## Finding the right share of Mg replaced by Zn for a chosen density in Mg2TeS (P3m1)

We look for the share of Mg replaced by Zn that gives Mg2TeS (P3m1) a density of 3.75 g/cm³, within 0.10 g/cm³. Each run is an r2SCAN calculation in the unnamed code. Runs were possible at a fixed set of settings only. These were 0, 33.3, 66.7, 83.3 and 100 %.

A first calculation at 66.7 % gives 4.33 g/cm³. The result is above the target. We need a second point to learn the direction. At 83.3 %, we get 4.67 g/cm³. Fitting a straight line to the last two runs gives about 38 %. So the next run is at 33.3 %. It gives 3.69 g/cm³. The value is within the tolerance. No further runs are needed.